At which strain along [010] under uniaxial stress does the mean nearest-neighbour distance of YSc2Al2InN6 (C2) reach 2.1366 Å, within 0.0009 Å? To answer this, calculations with PBE in VASP 6.6.1 are run at several settings. In answering it, we can draw only on calculations at -1.6, -0.8, 0, +0.8 and +1.6 %, the settings at which runs are possible.

At 0 %, the initial run gives a value of 2.1409 Å. The result up to this point is too high. It is known that stretching a crystal usually moves its atoms apart, so the setting has to be shifted accordingly, and with -0.8 % the calculation gives 2.1365 Å. The result is close enough to the target value of 2.1366 Å to fall within the tolerance, and the search is complete after two runs.